Search over share of Br replaced by Cl for a specified volume per atom of BiBrO (P4/nmm)

The task is to find the share of Br replaced by Cl at which the volume per atom of BiBrO (P4/nmm) reaches 20.7 Å³, to within 0.1 Å³. Calculations with PBE+D3(BJ) in ABINIT 10.8.3 are used to answer it. Calculations can only be run at the following settings: 0, 25, 50, 75 and 100 %.

Starting at 0 %, the value obtained is 21.0 Å³. Because the first setting was at the edge of the range and its value was too high, the remaining settings all lie in one direction. 50 % follows and returns 20.0 Å³.

Drawing a straight line through the two most recent results puts the target near 15 %. At 25 %, the closest available setting, the result is 20.5 Å³. No available setting is acceptable. The results for 0 % and 25 %, adjacent in the range, lie either side of the target of 20.7 Å³ but both outside tolerance. 25 % gives the nearer value, 20.5 Å³, and linear interpolation suggests about 15 %.